Finding the pressure that gives TaVN2 (P-6m2) a chosen volume per atom

The task here is to find the pressure that brings the volume per atom of TaVN2 (P-6m2) to 9.48 Å³, with a tolerance of 0.02 Å³. The answer comes from calculations with PBEsol using Quantum ESPRESSO 7.5. Calculations are available only at the following settings: 0, 3, 6 and 12 GPa.

Our starting point is 0 GPa, which gives 9.57 Å³. The value so far is too high. Since pressure lowers the volume per atom, the next setting should lie on the side this indicates, so we try 6 GPa. It gives 9.41 Å³. From a straight line through the two most recent results, the target lies at about 3.4 GPa. So the next run is at 3 GPa, the nearest available setting. It gives 9.49 Å³. This lies close enough to the target, and we stop here.